## Finding the biaxial strain in the (010) plane at which Ti2Ni2SiGe (P2_1/m) reaches a given mean nearest-neighbour distance

In this exercise we look for the biaxial strain in the (010) plane at which Ti2Ni2SiGe (P2_1/m) has a mean nearest-neighbour distance of 2.3712 Å, within 0.0005 Å. The calculations are done with LDA in CP2K 2026.2. Runs are available only at -1, -0.5, 0, +0.5 and +1 %, and no intermediate settings may be used.

A first calculation at 0 % yields 2.3689 Å. So far the value is too low. Since stretching a crystal usually moves its atoms apart, the next setting should lie on the side that corrects this, and we therefore try +0.5 %, which gives 2.3712 Å. The result is within the tolerance of the target, so we stop here, having made two runs.